# Tuning the mean nearest-neighbour distance of Ta2NbN3 (Imm2) by varying the strain along [001] under uniaxial stress

This search looked for the strain along [001] under uniaxial stress that gave Ta2NbN3 (Imm2) a mean nearest-neighbour distance of 2.2392 Å, within 0.0005 Å. The mean nearest-neighbour distance was calculated with PET-OMat-S, using UPET. For this question, the available settings were 0, +1.2, +2.4 and +3.6 %, and each run used one of these values.

The first run, at +1.2 %, gave 2.2364 Å.

At this point the value was too low. From physics, stretching a crystal usually moves its atoms apart. Following this, +2.4 % was run next and gave 2.2390 Å.

This met the target of 2.2392 Å within the tolerance, so the search was complete.